This search goes through 11 crystals of space group P4/mmm to find one with a density of states near the Fermi level of 0.74 states/eV per atom within 0.03 states/eV per atom. The calculations use PBE in CP2K, one crystal at a time. These calculations start from structures that had previously been relaxed with PBEsol. The mean atomic mass of each candidate is already known and is listed in the following table.

| candidate | mean atomic mass (u) |
|---|---|
| MnFePt6 | 160.2 |
| CuIr | 127.9 |
| Sr2ZrVO6 | 41.3 |
| CuPtTe2 | 128.5 |
| Al5CoNi4 | 42.9 |
| PtRuW6 | 174.9 |
| ZrHfSiC | 77.5 |
| FePt | 125.5 |
| Sr2ZrOsO6 | 55.3 |
| Al3CoCu2 | 44.5 |
| NiCu3 | 62.3 |

Since earlier results for crystals of space group P4/mmm show that a higher mean atomic mass mostly goes with a higher density of states near the Fermi level, the mean atomic mass serves as a guide in this search.

1. A first calculation, for PtRuW6, yields 0.91 states/eV per atom.
2. This is too high, so a crystal with a lower mean atomic mass is next: MnFePt6, whose mean atomic mass is 160.2 u. It gives 0.74 states/eV per atom.

Since this is within the tolerance of the target, no further crystals need to be examined.